The task is to find the share of N replaced by P at which HfTi3N4 (Pmmm) has a lattice parameter a of 3.0373 Å, within 0.0020 Å, using PET-OMAD-S in UPET 0.3.1. The choice is limited to 0, 6.25, 12.5 and 25 %, since runs are possible only there.

The first run, at 12.5 %, gives 3.0716 Å. This is too high, and one run does not show which way to go, so a second run follows at 6.25 %. It gives 3.0611 Å. Since the last step fell short, the search moves on to 0 %, which gives 3.0381 Å. The search therefore ends, since the result is within the tolerance.